Task: find the biaxial strain in the (110) plane at which the mean nearest-neighbour distance of AlSb (zinc blende) reaches 2.6475 Å, within 0.0040 Å. Calculations with PBE in VASP. Runs are available only at -3, -1.5, 0, +1.5 and +3 %.

The first calculation, at 0 %, gives 2.6986 Å. The result is too high, and stretching a crystal usually moves its atoms apart. That points to −3 %, which was run next and gives 2.6477 Å. This is within the tolerance around the target of 2.6475 Å, so the search ends here after two runs.